From a set of 12 crystals that contain tin, a crystal with a shear modulus of 36.0 GPa, allowing a deviation of 1.0 GPa, is to be found. Each candidate is calculated individually in UPET at the PET-MAD-S 1.6 level. For each candidate, the mean nearest-neighbour distance obtained in earlier calculations is shown below.

\begin{tabular}{lrr}
\hline
candidate & structure & mean nearest-neighbour distance (Å) \\
\hline
MgSnTeC & R3m & 2.3244 \\
SnO2 & P4\_2/mnm & 2.0591 \\
Si2Sn & P-3m1 & 2.4208 \\
ZnAg6Sn & Pmm2 & 2.8672 \\
Si4SnPbC4 & P3m1 & 2.0024 \\
Cu3Ag3Sn2 & Pmm2 & 2.7480 \\
Al2Sn & CdI2 type & 2.8764 \\
Ag6SnBi & Pmm2 & 2.9494 \\
SiGe2Sn3 & Cm & 2.5407 \\
Si6GeSn & Cm & 2.3879 \\
CuAuSnBi & P3m1 & 2.7021 \\
GeSnS2 & R-3m & 2.7798 \\
\hline
\end{tabular}

The choice of candidates is guided by earlier results for crystals that contain tin, in which a larger mean nearest-neighbour distance mostly goes with a lower shear modulus.

A first calculation is made for Cu3Ag3Sn2, yielding 27.4 GPa.

A smaller mean nearest-neighbour distance is sought in the next candidate because the last result lies below the target. This leads to CuAuSnBi, with 2.7021 Å, which gives 25.9 GPa.

The result for CuAuSnBi moved away from the target, contrary to the rule of thumb, which shows that the mean nearest-neighbour distance is not the only factor. The search is continued. A smaller mean nearest-neighbour distance is sought in the next candidate because the last result lies below the target. This leads to SiGe2Sn3, with 2.5407 Å, which gives 27.4 GPa.

This result is below the target, so a crystal with a smaller mean nearest-neighbour distance is taken next: Si2Sn, whose mean nearest-neighbour distance is 2.4208 Å. It gives 36.2 GPa.

With this result inside the tolerance, the crystal is identified as the one sought, after four runs.